### Si4SnC5 (I-4m2): setting the band gap by share of Si replaced by Ge

Sought here is the share of Si replaced by Ge that gives Si4SnC5 (I-4m2) a band gap of 2.188 eV within 0.005 eV. The values come from mBJ in VASP 6.6.1. Before the calculations, each structure was relaxed with r2SCAN. At settings other than 0, 25, 62.5, 87.5 and 100 %, no runs can be done.

A first calculation at 62.5 % returns 2.069 eV. Since the value is too low and a single run cannot tell the direction, 25 % is tried next, giving 2.054 eV.

That step went the wrong way, so 100 %, on the other side, is next. It gives 2.188 eV. The target of 2.188 eV is met within the tolerance, and the search is complete after three runs.